At which strain along [001] under uniaxial stress does the band gap of Bi2SeO2 (I4/mmm) come to 0.45 eV, within 0.01 eV? Calculations with revPBE in GPAW 26.7.0 answer this. The structures used here come from an earlier relaxation with PBEsol. Runs are available only at the following settings: -4.5, -3, -1.5 and 0 %.

The search starts at 0 %, which gives 0.57 eV.

A first run at the edge of the range gave too high a value. There is nothing further out to try, so the search moves inward to -3 %, which yields 0.45 eV.

This result is close enough to the target of 0.45 eV, and the search stops after two runs.